We search 12 crystals of space group P6_3/mmc for a minimum direct gap of 2.0 eV, within 0.1 eV, calculating one candidate after another with HSE06 as implemented in the unnamed plane-wave code. Before these calculations, all structures were relaxed with PBEsol. For guidance, the table below gives the known mean atomic mass of every candidate.

| candidate | mean atomic mass (u) |
|---|---|
| ScTlS2 | 78 |
| GaInO3 | 47 |
| CoAgO2 | 50 |
| AlCuO2 | 31 |
| InTlS2 | 96 |
| TlBiS2 | 119 |
| HgS | 116 |
| Si | 28 |
| InCuO2 | 53 |
| GaCuO2 | 41 |
| Na3Sb | 48 |
| AlInO3 | 38 |

Looking at earlier results for crystals of space group P6_3/mmc, a higher mean atomic mass usually comes with a smaller minimum direct gap. The search makes use of this. Starting with InCuO2, the calculation gives 2.6 eV. The last result is too high, which points to a crystal with a higher mean atomic mass. For ScTlS2, with 78 u, we get 2.6 eV. With the result above the target, we try InTlS2, whose mean atomic mass of 96 u is higher. Its result is 2.0 eV. That makes it the crystal the search was after, and it ends after three runs.